Using r2SCAN in GPAW 26.7.0, we went through 9 crystals of space group P6_3/mmc one candidate at a time, looking for one with a band gap of 6.04 eV, within 0.03 eV. Structural relaxation was carried out separately, with PBE, ahead of these calculations. The mean atomic mass of each candidate is already available, as the following table shows.

```
candidate,mean atomic mass (u)
K3Bi,82
Re,186
K3P,37
K3As,48
SiO2,20
TaGe,127
CsScCl3,57
K3Sb,60
Sc2Al,39
```

In earlier results for crystals of space group P6_3/mmc, candidates with a higher mean atomic mass mostly had a smaller band gap, so we let the mean atomic mass steer the search.

For K3Bi, the first candidate, we obtain 0.42 eV. This is too low, so we turn to a crystal with a lower mean atomic mass: SiO2, whose mean atomic mass is 20 u. It gives 6.03 eV. This is within the tolerance of the target value, so this crystal is the one we were looking for, found after two runs.